## Matching a chosen mean nearest-neighbour distance within a set of crystals of space group Pm

This search goes through 12 crystals of space group Pm looking for a mean nearest-neighbour distance of 1.35 Å within 0.02 Å. The mean nearest-neighbour distance of each candidate comes from a separate PBEsol calculation in VASP. Each candidate's mean atomic mass is available from the outset and is listed below.

\begin{tabular}{lr}
\hline
candidate & mean atomic mass (u) \\
\hline
PdRu3SiGe3 & 82 \\
Al3BAs2P2 & 38 \\
CoPdSiGe & 67 \\
ZnPb3SeS3 & 108 \\
Ti3Al5Co4 & 43 \\
MgCdCo2O4 & 40 \\
ZnSiH2O4 & 20 \\
TiNbVWO8 & 42 \\
AlB5As6 & 44 \\
Al2Ga4SbAs5 & 69 \\
MnFe2CoB4 & 34 \\
TiNb2WO8 & 45 \\
\hline
\end{tabular}

Previous results for crystals of space group Pm show mean nearest-neighbour distance mostly increasing with mean atomic mass, so the candidates are chosen with that in mind.

For ZnPb3SeS3, the first candidate, we get 2.57 Å. Too high, so we pick a candidate with a lower mean atomic mass. ZnSiH2O4 has 20 u and gives 1.35 Å. ZnSiH2O4 comes out at 1.35 Å, close enough to 1.35 Å. That completes the search in two runs.